The aim is to find, among 15 crystals that contain titanium, a crystal with a band gap of 4.2 eV, accepted within 0.1 eV. Each candidate is calculated separately with WC, using GPAW 26.7.0. The calculations start from structures that were relaxed earlier with PBEsol.

The mean atomic mass of each candidate is already known and is listed below.

| candidate | structure | mean atomic mass (u) |
|---|---|---|
| TiCr3N4 | Pm-3m | 32.5 |
| HfTiO4 | P2_1/m | 48.4 |
| TiSi2O6 | C222 | 22.2 |
| Ca2TiPbO6 | I4/m | 43.1 |
| ZrTiCu | I4mm | 67.5 |
| ZrTi2TaSi4 | Pm | 60.0 |
| HfTi2N3 | I4/mmm | 52.7 |
| Li4Ti2SiSnO10 | P-4m2 | 23.9 |
| Ca2TiSnO6 | I4/m | 34.3 |
| TiCrCN | Cm | 31.5 |
| TiW3 | Cmmm | 149.8 |
| Li4Ti2SiGeO10 | P-4m2 | 21.3 |
| Ti3GeO8 | R3m | 28.7 |
| SrTi2PbO6 | Pmm2 | 48.7 |
| Ti2SnP | P6_3/mmc | 61.4 |

Earlier results for crystals that contain titanium show that those with a higher mean atomic mass mostly have a smaller band gap. The next candidate is chosen with this in mind. The first candidate is SrTi2PbO6, with a calculated band gap of 2.1 eV. Because the value is too low, the search turns to TiSi2O6, which has a lower mean atomic mass (22.2 u). The calculation gives 4.2 eV. This value matches 4.2 eV within the tolerance, so this crystal is the one that was looked for.